Target: bulk modulus of Zn4TeSe2S (P-42m) at 57 GPa ± 1 GPa. Variable: share of Zn replaced by Cd. Method Stillinger-Weber, program LAMMPS. Runs are available only at 25, 50, 75 and 100 %.

The first calculation, at 50 %, gives 62 GPa. To see which way to go from a value that is too high, run at 75 %. It gives 57 GPa. This is within the tolerance around the target of 57 GPa, so the search ends here after two runs.